### Density of ZrNiGe2 (Pmn2_1) as a function of biaxial strain in the (010) plane

Aim: find the biaxial strain in the (010) plane at which ZrNiGe2 (Pmn2_1) has a density of 7.62 g/cm³, within 0.01 g/cm³. Method: PBEsol, run in GPAW. The available settings are -2, -1, 0, +1 and +2 %, and no others.

The search begins at 0 %, which gives 7.77 g/cm³.

So far the result is too high. It is known that stretching a crystal usually lowers its density. The search therefore moves to +2 %, which gives 7.62 g/cm³. This is close enough: 7.62 g/cm³ at +2 %. Two runs were needed.